Calculations with PBEsol in Quantum ESPRESSO were used to establish the pressure at which TlPbI2Br (P4/mmm) attained a volume per atom of 36.922 Å³, with a tolerance of 0.400 Å³. The grid of settings comprised 0, 1.5, 3 and 6 GPa only.

The initial setting was 0 GPa, giving 44.514 Å³. Because pressure lowers the volume per atom, and the result up to that point was too high, 1.5 GPa was chosen next. It gave 41.689 Å³. According to a linear estimate based on the last two runs, the target lay at about 4.0 GPa. The next run was therefore made at 3 GPa, giving 39.602 Å³. A straight line through the last two runs reached the target at about 4.9 GPa. The nearest available setting was 6 GPa, which gave 36.658 Å³. This agreed with the target of 36.922 Å³ within the tolerance, and no more runs were needed after four runs.